The task was to find the pressure that brought the lattice parameter c of SrYGaO4 (I4mm) to 11.89 Å, within 0.01 Å. Each run was a PET-MAD-S 1.6 calculation done in UPET. We restricted ourselves to 0, 4, 8, 12 and 16 GPa, because no calculations could be carried out at any other setting.

As a starting point we chose 0 GPa. The result was 12.15 Å. We were too high at this stage. Since pressure usually shortens the lattice parameters, we moved to 4 GPa, on the side that should correct this. That run gave 12.08 Å. From the last two points, a straight line gave about 14.9 GPa for the target. The nearest available setting was 16 GPa. It gave 11.89 Å. That was close enough, and the search ended here.